### Screening crystals of space group R3 for a target band gap

Using GPAW 26.7.0 with HSE06@PBE, I went through 12 crystals of space group R3 one at a time to find one with a band gap of 3.6 eV, within 0.2 eV. The crystal structures were relaxed with PBE beforehand.

Each candidate's mean atomic mass is already available. The list:

```
candidate,mean atomic mass (u)
Al2InP3,43.62
Si3Ge,39.22
NaLiTa2Se6,86.57
Al3InO6,29.18
KNaTaNbO6,43.19
Al2Te3,87.35
Li2ZrWO6,38.49
K3SI,55.25
Si3Sn,50.74
Al3GaIn4O12,40.10
ZrAg2WS6,68.32
YGa2BiO6,53.33
```

Among crystals of space group R3, a higher mean atomic mass has mostly gone with a smaller band gap in earlier results, so the search uses that as a guide.

I started with Al2InP3, which gives a band gap of 2.4 eV.

That's too low, so next is a crystal with a lower mean atomic mass: Li2ZrWO6, at 38.49 u. It gives 5.0 eV.

A linear estimate from the two most recent results suggests a mean atomic mass of approximately 41.25 u. The nearest remaining candidate is Al3GaIn4O12, with 40.10 u, which yields 3.7 eV.

That matches the target of 3.6 eV, and the search is done after three runs.